Goal: among 8 crystals of space group I4mm, one with a quasiparticle mass enhancement of 1.022, within 0.007. The quasiparticle mass enhancement is calculated per candidate with PBEsol+DMFT in w2dynamics 1.1.5 on the bands of Quantum ESPRESSO 7.5. The geometries used here come from earlier relaxations with r2SCAN. DMFT describes the paramagnet at 600 K.

The following table gives the maximum instantaneous d-shell moment of the candidates, taken from earlier calculations.

\begin{tabular}{lr}
\hline
candidate & max. instantaneous moment of a d shell (μB) \\
\hline
SrNiGe3 & 0.973 \\
Ta2V2Si4As3P & 1.794 \\
SrRhGe3 & 1.136 \\
Ca3HfMoO7 & 1.893 \\
MnAlRe & 1.932 \\
Ta4Cr3RuN4 & 1.942 \\
Ti2V2Si4As3P & 1.821 \\
Ta2V2Si4AsP3 & 1.787 \\
\hline
\end{tabular}

Earlier results for crystals of space group I4mm suggest a rule. Those with a larger maximum instantaneous d-shell moment mostly show a larger quasiparticle mass enhancement, and this steers the choice. For Ta2V2Si4AsP3, the first candidate, the calculation gives 1.100. The value is too high. SrRhGe3, with a smaller maximum instantaneous d-shell moment of 1.136 μB, comes next and gives 1.026. With this result the target of 1.022 is met, and the search among the crystals is complete.